So here's the problem: of 9 crystals that contain niobium, which one has a minimum direct gap of 1.33 eV, to within 0.10 eV? We'll compute the minimum direct gap one candidate at a time, with PBEsol in VASP. One thing to keep in mind: the structures were relaxed beforehand with a different method, PBE. For each candidate the mean atomic mass is already available, as listed below.

```
candidate          mean atomic mass (u)
NbInO4 (P2_1/c)                   45.29
LiNbO3 (R3c)                      29.57
TaNbAl2Fe4 (R-3m)                 68.90
NbNO (I4_1md)                     40.97
Li2NbVO6 (R-3)                    25.37
Cs4NbBiI12 (R-3m)                130.91
LaYNb2O8 (C2)                     45.13
KNbS3 (R3m)                       45.64
KNbO3 (R3m)                       36.00
```

Earlier results for crystals that contain niobium show that those with a higher mean atomic mass mostly have a smaller minimum direct gap. That gives us a way to choose the next candidate. For the first run we take Cs4NbBiI12 and get 0.38 eV. Too low. We go to a lower mean atomic mass and take TaNbAl2Fe4, whose mean atomic mass is 68.90 u. That gives 0.26 eV. The rule of thumb doesn't hold for TaNbAl2Fe4: the result got further from the target, so other things matter besides the mean atomic mass. We're under the target, so the next candidate should have a lower mean atomic mass. LaYNb2O8 has 45.13 u, and it comes out at 3.72 eV. The value is above the target, so we move to KNbS3, with its higher mean atomic mass of 45.64 u. It gives 1.32 eV. That's close enough to 1.33 eV: KNbS3 comes out at 1.32 eV, and we needed four runs.